# BiSbS3 (C2): finding the biaxial strain in the (100) plane that gives the wanted volume per atom

We want the volume per atom of BiSbS3 (C2) to be 29.5 Å³, give or take 0.1 Å³. The setting we change is the biaxial strain in the (100) plane. Each run is a PBE calculation in VASP. The calculations can be done at 0, +1.2, +2.4 and +3.6 %. No other settings are available.

First run: at 0 %, we get 29.0 Å³. The last value was too low. Since stretching a crystal usually gives it more volume, the right move is toward +2.4 %. The result there is 29.9 Å³.

The linear estimate from the last two runs is about +1.3 %. The nearest setting is +1.2 %. There we get 29.5 Å³. This is close enough to the target of 29.5 Å³, and we stop after three runs.